We want the biaxial strain in the (0001) plane at which La2ScAlO6 (R-3) has a strain normal to the plane of 0.5 %, to within 0.1 %. The runs use SCAN in VASP 6.6.1. The available settings are -1.6, -0.8, +0.8 and +1.6 %. There are no runs at any other setting.

At +0.8 %, the result is −0.5 %. The value so far is too low. Since a crystal that is stretched in a plane usually gets thinner across it, the next setting to try is −0.8 %, on the side that this points to. It gives 0.5 %. This lies within the tolerance of the target, and the search is done.